Target: a mean nearest-neighbour distance of 2.65 Å, within 0.03 Å, among 12 crystals with the zinc-blende structure. Candidates are calculated one at a time with PET-MAD-S 1.6+D3(BJ) in UPET.

Known mean atomic mass for all candidates:

| candidate | mean atomic mass (u) |
|---|---|
| SiSn | 73.4 |
| ZnS | 48.7 |
| SiC | 20.0 |
| AlP | 29.0 |
| InN | 64.4 |
| CdSe | 95.7 |
| CuCl | 49.5 |
| ScN | 29.5 |
| GaN | 41.9 |
| BSb | 66.3 |
| AlAs | 51.0 |
| AlN | 20.5 |

The choice relies on earlier results for crystals with the zinc-blende structure: where the mean atomic mass is higher, the mean nearest-neighbour distance is mostly larger.

The search begins with AlAs, which gives 2.45 Å.

That is too low. Next comes a crystal with a higher mean atomic mass: BSb, at 66.3 u. It gives 2.26 Å.

The value for BSb departs from the target, against expectation from mean atomic mass. Other factors matter. The search continues. Since the result is below the target, I chose a crystal with a higher mean atomic mass, namely CdSe (95.7 u), which gave 2.64 Å.

With a target of 2.65 Å, this crystal meets the criterion, and no further crystals are needed.